On the choice of pressure that gives Al4In2SbN5 (P3m1) a desired lattice parameter c

The question here is at which pressure the lattice parameter c of Al4In2SbN5 (P3m1) reaches 19.31 Å, within 0.02 Å, and calculations with rev-vdW-DF2 in VASP are used to answer it. Runs are possible at no settings other than 0, 1, 2 and 3 GPa, so the question can be answered only to within the spacing of this set.

At 0 GPa, the starting point, the result is 19.62 Å.

It is known that pressure usually shortens the lattice parameters. With the current value too high, this fixes the side on which the search must continue, and the run with 1 GPa returned 19.49 Å.

A linear estimate from the last two results places the target at about 2.4 GPa, so the next run is made at 2 GPa, the closest setting available, and gives 19.39 Å.

The last two runs, joined by a straight line, suggest that the target is reached at about 2.8 GPa. We therefore take 3 GPa, the nearest setting, and obtain 19.31 Å.

The result falls within the tolerance of the target, and the search is complete after four runs.